### Mn2FeCo (F-43m): setting the in-plane stress with the biaxial strain in the (111) plane

The question here is at which biaxial strain in the (111) plane the in-plane stress of Mn2FeCo (F-43m) reaches -2.9 GPa, within 0.6 GPa. We answer it with MACE-MPA-0 calculations in MACE 0.3.16. The available settings are limited to -2, -1, +1 and +2 %.

We start at +2 % and get 5.3 GPa.

Our current value is too high, and more stretching needs more tensile stress. The search therefore moves to -1 %, which gives -3.2 GPa.

The result is close enough to the target, so we are done after two runs.

Between the runs, the value would pass exactly -2.9 GPa at about -0.89 %, judging by interpolation.